You wanted to know what pressure brings the electronic permittivity of SiC (P6_3mc) to 7.07, give or take 0.01. I ran PBE calculations in VASP 6.6.1 to find out. The calculations can only be run at 0, 5, 10 and 15 GPa.

A first calculation at 10 GPa came out at 7.02. This falls short of the target. With only one point it is unclear in which direction to move, so the next run was at 5 GPa, which gave 7.07. That falls within the tolerance, so no further runs were needed.